Finding the strain along [001] under uniaxial stress at which TiVO4 (Cmmm) reaches a target volume per atom

Here the strain along [001] under uniaxial stress is varied until the volume per atom of TiVO4 (Cmmm) comes to 10.64 Å³, allowing 0.01 Å³ either way. Each run is a PET-OMat-S calculation in UPET. Of all the settings one might want, only 0, +1.5, +3 and +4.5 % can actually be computed.

At 0 % the result is 10.51 Å³. Here it helps to recall that stretching a crystal usually gives it more volume. The value is currently too low, so the next run uses +3 % and gives 10.59 Å³. Drawing a straight line through the last two points puts the target near +4.9 %. I used +4.5 %, the closest available setting, and got 10.64 Å³. That is within the tolerance, so +4.5 % is the answer, with a value of 10.64 Å³. The search took three runs.